## Search among crystals that contain nickel for a target volume per atom

A search was made among 9 crystals that contain nickel for a volume per atom of 12.85 Å³, within 0.20 Å³, with each candidate calculated in turn using revPBE in SIESTA 5.4.2. The candidates are listed below together with their mean atomic mass, which was known in advance.

```
candidate   structure  mean atomic mass (u)
Ni4RuSi10        R-3m                    41
FeNiO2           C2/m                    37
Al2Ni           P-3m1                    38
NiWO4            P2/c                    51
Ca2MgNi3H9      P-3m1                    19
InNi6Sn        P4/mmm                    73
Mg2NiAu        P4/mmm                    76
TiAlCoNi         Pmmm                    48
NiPdSi       P6_3/mmc                    64
```

Earlier results for crystals that contain nickel showed that those with a higher mean atomic mass mostly had a larger volume per atom, and this guided the choice of candidates. Ca2MgNi3H9 was calculated first, and its volume per atom was found to be 8.54 Å³. Being too low, the result led to the choice of NiWO4, a crystal with a higher mean atomic mass of 51 u, which yielded 11.15 Å³. A linear estimate based on the last two results gave a mean atomic mass of about 72 u. The candidate InNi6Sn, with 73 u, was closest and resulted in 13.50 Å³. By a linear estimate from the two latest results, the target corresponds to a mean atomic mass of about 67 u. The closest remaining candidate, NiPdSi at 64 u, yielded 12.97 Å³. The search concluded with NiPdSi, whose value of 12.97 Å³ met the target.